Which biaxial strain in the (10-10) plane brings the density of Mg2Ni (P6_222) to 3.61 g/cm³ within 0.01 g/cm³? Runs with PBEsol in VASP 6.6.1 answer this. The available settings are -0.75, 0, +0.75 and +1.5 %. No other settings can be run.

The first run, at +1.5 %, gives 3.50 g/cm³. The current value is too low, and stretching a crystal usually lowers its density. We therefore try 0 % and get 3.57 g/cm³. A linear estimate from the last two runs points to about −0.86 %. We run the nearest setting, −0.75 %, and get 3.61 g/cm³. This lies within the tolerance of the target. The search took three runs.